Using PBE+D3(BJ) in the unnamed code, candidates from 10 crystals of space group C2/m are calculated in turn to find a band gap of 3.916 eV, within 0.030 eV.

For guidance, the known mean atomic mass of all candidates:

| candidate | mean atomic mass (u) |
|---|---|
| Ga4GeS8 | 46.77 |
| HfPt3S8 | 85.02 |
| PtSnSe4 | 104.95 |
| TaMoSe4 | 98.80 |
| ZrPtS4 | 69.09 |
| InSe | 96.90 |
| PtSnS4 | 73.67 |
| Ni2CuI6 | 104.70 |
| ZrHfTe2Se2 | 113.81 |
| MgCdCl4 | 46.42 |

Among crystals of space group C2/m, a higher mean atomic mass has mostly gone with a smaller band gap in earlier results, so that guides which candidate to try.

The first candidate is HfPt3S8. Its band gap comes out as 0.767 eV.

To raise the result, the next crystal has a lower mean atomic mass: MgCdCl4, at 46.42 u. Its calculation gives 3.922 eV.

The search ends here, with this crystal as the answer.